This search looked for the pressure that brought the maximum zone-centre phonon frequency without LO shift of FeCo (CsCl type) to 258.46 cm⁻¹, within 1.00 cm⁻¹, using LDA calculations in VASP. Only 0, 3, 6 and 12 GPa were available as settings for the runs.

At 6 GPa, the first result was 249.12 cm⁻¹. The result lay below the target, and a second point was needed to find the direction. At 3 GPa the value was 243.98 cm⁻¹. From the last two runs, a linear estimate placed the target near 11.5 GPa. The closest setting that could be used was 12 GPa, where the value was 258.21 cm⁻¹. This met the target within the tolerance. In all, three runs were made.